Finding the share of K replaced by Na that gives KH (rock salt) a chosen bulk modulus

Suppose we need the bulk modulus of KH (rock salt) to be 20.7 GPa, within 0.5 GPa. We find the share of K replaced by Na that achieves this by calculating with PBEsol in SIESTA at one setting after another. Keep in mind that the search is limited to the settings 0, 25, 50, 75 and 100 %, because runs can only be carried out at these.

We begin at 100 % and obtain 24.6 GPa. We started at the edge of the range of settings. That result was too high, which left only the settings on one side as candidates. Of these, 75 % came next, with a result of 20.4 GPa. This meets the target within the tolerance, and the search stops here. All together, two runs were made.